Our question concerns TiO2 (C2/m): what pressure brings its band gap to 2.79 eV, give or take 0.01 eV? To find out, we run PBE calculations in the unnamed code. The calculations in this exercise can only be run at the following settings: 0, 2, 4 and 6 GPa.

A first run at 0 GPa gives a value of 2.76 eV. Run one took an extreme setting and fell short. Settings on one side are all that is left. Trying 2 GPa gives 2.79 eV. This lies within the tolerance of the target, so the search ends here.